**Choosing among films that contain zinc to match a set ionisation energy**

We want to find, among 8 films that contain zinc, one with an ionisation energy of 5.55 eV, give or take 0.07 eV. Candidates are calculated one after another with PBE in GPAW.

The table below lists the band gap for each candidate, taken from earlier calculations.

```
candidate         crystal structure                    film  band gap (eV)
ZnHg2SeS2(11-20)               P3m1                  10.4 Å          0.801
Zn4Te2SeS(010)                   Cm                   6.3 Å          1.910
ZnGeAs2(110)                  I-42d                   4.1 Å          1.009
SrZn2As2(11-20)               P-3m1                   6.4 Å          0.537
Mg3ZnO4(010)                   C2/m                   7.6 Å          1.323
NaZnSb(100)                       –  9 Å, Zn at the surface          0.174
Mg2ZnTe2S(11-20)               P3m1                   6.5 Å          2.065
ZnO(001)                  rock salt                   4.3 Å          0.770
```

In earlier work on films that contain zinc, the ionisation energy has generally been higher where the band gap is larger, so we pick candidates with that in mind. A first calculation, for SrZn2As2(11-20), yields an ionisation energy of 3.88 eV. The result is too low. Choosing a larger band gap, we take Mg2ZnTe2S(11-20), whose band gap is 2.065 eV, and get 5.67 eV. The last two results, taken on a straight line, reach the target at a band gap of approximately 1.963 eV. The candidate closest to this value is Zn4Te2SeS(010) (1.910 eV), for which the result is 5.52 eV. This is the crystal in question, found after three runs.